For BeO (wurtzite), the biaxial strain in the (0001) plane is varied until the Debye temperature equals 1243 K within 1 K. Each run is a PBEsol calculation in Quantum ESPRESSO 7.5. Runs are available only at the following settings: -1.5, -1, -0.5 and 0 %.

Starting at 0 %, the calculation gives 1237 K.

First run at an extreme setting: value too low. Remaining settings are all on one side. Next run: -1 %, result 1248 K.

A straight line through the last two runs reaches the target at about -0.55 %. The nearest available setting is -0.5 %, which gives 1242 K.

This is within tolerance of the target, and the search ends.

Runs described above, in the order in which they were made:

```
strain (%)	elastic Debye temperature (K)
0	1237
-1	1248
-0.5	1242
```